**Which share of Te replaced by Se sets the Debye temperature of MgTe (wurtzite) to a given value**

Target: Debye temperature of MgTe (wurtzite) equal to 188.3 K within 3.0 K, varying share of Te replaced by Se. Method PBEsol, code VASP 6.6.1. Only 0, 25, 50, 75 and 100 % can be run, and nothing in between.

At 100 % the result is 237.7 K. Result of the first run is too high, and it was taken at the outermost setting. The search therefore continues on the only side left, with 50 %, giving 201.8 K.

From a linear estimate the target lies at about 31 %, so next is 25 %, the closest available. It gives 190.1 K. That is within the tolerance of the target, so the search stops here after three runs.